Searching crystals that contain magnesium for a chosen elastic constant C11

The question was which of 12 crystals that contain magnesium had an elastic constant C11 of 96.21 GPa, within 9.00 GPa. We calculated the elastic constant C11 one candidate at a time, with r2SCAN in VASP.

From earlier calculations we already had the volume per atom of each candidate, listed below.

| candidate | volume per atom (Å³) |
|---|---|
| MgO (wurtzite) | 11.734 |
| LaMg2Ag (Heusler) | 23.649 |
| MgAu (CsCl type) | 17.430 |
| Mg2C (antifluorite) | 13.229 |
| Mg3As2 (P-3m1) | 21.106 |
| MgSn3S4 (Pm-3m) | 22.942 |
| YbMg2Sb2 (P-3m1) | 28.032 |
| MgSb2O6 (P4_2/mnm) | 11.191 |
| MgNi2Sb (Heusler) | 14.258 |
| Ca3MgC4N8 (R-3m) | 13.532 |
| Mg2SiO4 (spinel) | 9.322 |
| CsMg4As2P (P4/mmm) | 26.293 |

Earlier results for crystals that contain magnesium showed that those with a larger volume per atom mostly had a lower elastic constant C11. We used that to guide the choice. The first candidate was MgNi2Sb, and its elastic constant C11 came out as 159.61 GPa. It was too high, so we went for a crystal with a larger volume per atom. That was MgAu, at 17.430 Å³, and it came out at 112.94 GPa. That was too high, so the next crystal had a larger volume per atom. It was Mg3As2, with 21.106 Å³, and it gave 110.34 GPa. Since the result was above the target, we moved to a larger volume per atom and took MgSn3S4 (22.942 Å³), which gave 147.41 GPa. The result for MgSn3S4 moved away from the target, against the rule of thumb, so volume per atom was not all that mattered. We went on with the search. With the result above the target, we chose YbMg2Sb2, which had a larger volume per atom at 28.032 Å³, and got 91.36 GPa. That matched 96.21 GPa, which made this the crystal we had been after.